At which biaxial strain in the (001) plane does the density of ZnS (zinc blende) come to 4.007 g/cm³, within 0.007 g/cm³? Calculations with PET-OMat-S in UPET answer the question. The data set contains runs at -1.5, 0, +1.5 and +3 % only.

A first run at +3 % returns 3.911 g/cm³.

So far the result is too low. Because stretching a crystal usually lowers its density, the next run uses +1.5 % and obtains 3.954 g/cm³.

The last two runs, joined by a straight line, point to about −0.3 %. The closest available setting, 0 %, gives 4.004 g/cm³.

With this result inside the tolerance, the search is complete.